Which strain along [0001] under uniaxial stress gives K2SeO (P6_3mc) a minimum direct gap of 0.76 eV, within 0.01 eV? This is found by calculation, with LDA in ABINIT 10.8.3. Runs are possible only at -1.6, -0.8, 0, +0.8 and +1.6 %.

The first run, at −1.6 %, gives 0.81 eV.

Since the first run sat at the edge of the available settings and its value was too high, the remaining settings all lie on one side. Of these, 0 % is tried next and gives 0.76 eV. 0 % is the answer, with 0.76 eV. In total the search used two runs.